We determine the share of Zn replaced by Ga at which ZnN (zinc blende) has a density of 6.123 g/cm³. The tolerance is 0.020 g/cm³. Calculations use r2SCAN as implemented in the unnamed plane-wave code. Calculations are available only at 0, 25, 50, 75 and 100 %.

We begin with 75 %, which gives 5.978 g/cm³. This is below the target. We probe a second setting, 50 %, to find the trend. The result is 5.862 g/cm³. The change moved away from the target. The next run is on the opposite side, at 100 %. This yields 6.112 g/cm³. It matches 6.123 g/cm³ within the tolerance. The search ends after three runs.